This section seeks the strain along [010] under uniaxial stress that brings the minimum direct gap of AlGaO3 (C2/m) to 5.653 eV within 0.020 eV, using a series of PBE0@PBE calculations in GPAW. These calculations start from structures that had already been relaxed with PBE. The set of settings at which calculations were possible is limited to -3, -1.5, 0, +1.5 and +3 %.

The starting point is 0 %, for which the calculation returns 5.761 eV.
This value is too high. Since a single run does not indicate in which direction to proceed, a second calculation is made at -1.5 %, which yields 5.861 eV.
A straight line through the preceding two runs meets the target at approximately +1.6 %. Since +1.5 % is the nearest setting available, the calculation is made there, giving 5.658 eV.
With 5.658 eV at +1.5 %, the target of 5.653 eV is reached within the tolerance after three runs in total.

All of the calculations mentioned in the preceding paragraphs are summarised below in chronological order.

| strain (%) | minimum direct gap (eV) |
|---|---|
| 0 | 5.761 |
| -1.5 | 5.861 |
| 1.5 | 5.658 |